This section looks at the density of Co3Ni2Si10 (I4/mmm). We look for the biaxial strain in the (110) plane where it equals 5.009 g/cm³, within 0.005 g/cm³. All runs use PBE in VASP. Only the following settings are possible for the runs: -2.4, -1.6, -0.8 and 0 %.

The first result, at 0 %, is 4.917 g/cm³.

The value so far is too low. We know that stretching a crystal usually lowers its density. So the next run used −1.6 %. It gave 4.978 g/cm³.

We draw a straight line through the last two results. It meets the target at about −2.41 %. So we run at −2.4 %, the closest available setting, and get 5.008 g/cm³.

This is within the tolerance, and the search is finished.